The biaxial strain in the (001) plane needed for a given strain normal to the plane of TiN (rock salt)

The aim is a strain normal to the plane of 1.288 % for TiN (rock salt), within 0.100 %, by changing the biaxial strain in the (001) plane. Each setting was calculated with LDA, using CP2K. Keep in mind that we can only run the calculations at -3, -1.5, +1.5 and +3 %, so the answer has to be one of those settings.

At +1.5 %, the starting point, the result is −0.572 %.

The current result is too low, and a crystal that is stretched in a plane usually gets thinner across it. Putting those two together, the next setting to try was −1.5 %. It gave 0.591 %.

A straight line through the last two runs reaches the target at about −3.3 %. The nearest setting available is −3 %, which gives 1.248 %.

That is close enough to 1.288 %, so no further runs were needed.